Matching a target maximum zone-centre phonon frequency without LO shift within crystals of space group R32

Which of 11 crystals of space group R32 has a maximum zone-centre phonon frequency without LO shift of 769.5 cm⁻¹, within 10.0 cm⁻¹? Maximum zone-centre phonon frequency without LO shift is calculated one candidate at a time with SevenNet-l3i5+D3(BJ) in SevenNet.

Mean atomic mass is known for all candidates and listed here:

| candidate | mean atomic mass (u) |
|---|---|
| SrY2SnO6 | 48.0 |
| NaLiTa2S6 | 58.4 |
| CaZrAl2O6 | 28.1 |
| BaHfAl2O6 | 46.6 |
| SrZrAl2O6 | 32.9 |
| YInO3 | 50.3 |
| LuYSc2O6 | 45.0 |
| NaLiTa2Se6 | 86.6 |
| CdSnO3 | 55.8 |
| ScAlO3 | 24.0 |
| LaScAl2O6 | 33.4 |

Among crystals of space group R32, a higher mean atomic mass has mostly gone with a lower maximum zone-centre phonon frequency without LO shift in earlier results. The choice follows this.

First candidate: NaLiTa2S6, maximum zone-centre phonon frequency without LO shift 480.4 cm⁻¹. That is too low, so the next candidate has a lower mean atomic mass: CaZrAl2O6, with 28.1 u. It gives 767.5 cm⁻¹. That meets the target. The search ends with this crystal after two runs.